This memo describes a search among 11 crystals of four elements for one with a maximum zone-centre phonon frequency without LO shift of 285 cm⁻¹, within 10 cm⁻¹. Candidates are calculated one by one with PET-OMat-S+D3(BJ) in UPET 0.3.1.

For each candidate, the volume per atom is already known from previous calculations and is listed below.

\begin{tabular}{lrr}
\hline
candidate & structure & volume per atom (Å³) \\
\hline
Al2InAs2N & I-4m2 & 19.0 \\
Ga4TeSe2S & P3m1 & 25.0 \\
ScAgTeS & I2\_12\_12\_1 & 27.6 \\
Cs2ZnPbBr6 & I4/m & 34.8 \\
K2MgSnF6 & C2/m & 15.7 \\
GaIn3Se3S & Pm & 27.3 \\
Ga2Cu2Se3S & C2 & 20.8 \\
SrPbAsBr & Pmm2 & 42.5 \\
ScAlGa2N4 & Pm & 11.9 \\
ZrHfSeS3 & Cm & 22.4 \\
Sb4Te2SeS3 & Pm & 27.0 \\
\hline
\end{tabular}

Within crystals of four elements, earlier results show a lower maximum zone-centre phonon frequency without LO shift for most of those with a larger volume per atom. This serves as a guide in choosing among the candidates. Starting with Ga4TeSe2S, the calculation yields a maximum zone-centre phonon frequency without LO shift of 308 cm⁻¹. To lower the result, the next crystal has a larger volume per atom: GaIn3Se3S, at 27.3 Å³. Its calculation gives 282 cm⁻¹. The crystal sought has thus been found after two runs.